To find the strain along [110] under uniaxial stress at which the density of Ti2N (rutile) comes to 4.938 g/cm³ (within 0.004 g/cm³), I ran r2SCAN-L calculations in VASP. Keep in mind that calculations could only be done for -1.5, -0.75, 0, +0.75 and +1.5 %.

A first run at -1.5 % yields 4.971 g/cm³. The value so far is too high. Since stretching a crystal usually lowers its density, the next setting to try is -0.75 %, which gave 4.948 g/cm³. Right direction, not far enough. Going further to 0 % gives 4.926 g/cm³. No setting hits the target. The target of 4.938 g/cm³ lies between the results for -0.75 % and 0 %, two neighbouring settings, but neither is within tolerance. The closest is -0.75 % at 4.948 g/cm³, and a straight line between the two results reaches the target at about -0.41 %.

Below is each run mentioned above, listed in the order it was made.

```
strain (%)  density (g/cm³)
-1.5                  4.971
-0.75                 4.948
0                     4.926
```